Target: a longitudinal speed of sound of 9.0 km/s, give or take 0.1 km/s. Candidates: 10 crystals of space group P4/mmm. Method: SevenNet-0 in SevenNet 0.13.0, one crystal per run.

Each candidate with its mean atomic mass, which we already have:

| candidate | mean atomic mass (u) |
|---|---|
| NbCo2Pt | 101 |
| Zr2SN | 57 |
| Zr2TeN | 81 |
| Sr2ZrNbO6 | 46 |
| La2AlRuO6 | 50 |
| Ti2Ta2NbIr5 | 151 |
| MgZnCd2O4 | 47 |
| Sc3GaN4 | 33 |
| Sr2HfNbO6 | 54 |
| Sr2TiNbO6 | 41 |

For crystals of space group P4/mmm, earlier results point one way: a higher mean atomic mass mostly comes with a lower longitudinal speed of sound. The choice of candidate follows this. Starting with Sr2ZrNbO6, we get a longitudinal speed of sound of 6.9 km/s. The result is below the target, so we move to a lower mean atomic mass. Sc3GaN4 has 33 u and gives 8.9 km/s. This crystal meets the condition, and the search ends here.